Strain along [001] under uniaxial stress needed to reach a target uniaxial stress in Mn2Ag3Pd3 (I4mm)

We look for the strain along [001] under uniaxial stress at which the uniaxial stress of Mn2Ag3Pd3 (I4mm) equals 1.08 GPa, allowing a tolerance of 0.10 GPa. The answer comes from calculations with SevenNet-l3i5 in SevenNet 0.13.0. Calculations are available only at the following settings: -1.5, -0.75, +0.75 and +1.5 %.

At +0.75 %, the starting point, the result is 0.54 GPa. The value so far is too low. Since more stretching needs more tensile stress, the next setting to try is +1.5 %, which gives 1.12 GPa.

The value is within the tolerance, which completes the search after two runs. If one interpolates between the calculated points, 1.08 GPa itself would be reached near +1.448 %.